# Finding the share of Ta replaced by Nb that gives K3Ta3B2O12 (P-62m) a chosen band gap

Using GPAW with r2SCAN, runs at several values of the share of Ta replaced by Nb are made until the band gap of K3Ta3B2O12 (P-62m) is within 0.03 eV of 2.70 eV. Runs are available only at the following settings: 0, 33.3, 66.7 and 100 %.

A first run at 0 % yields 3.22 eV. A first run at the edge of the range gave too high a value. There is nothing further out to try, so the search moves inward to 66.7 %, which yields 2.70 eV. This result is close enough to the target of 2.70 eV, and the search stops after two runs.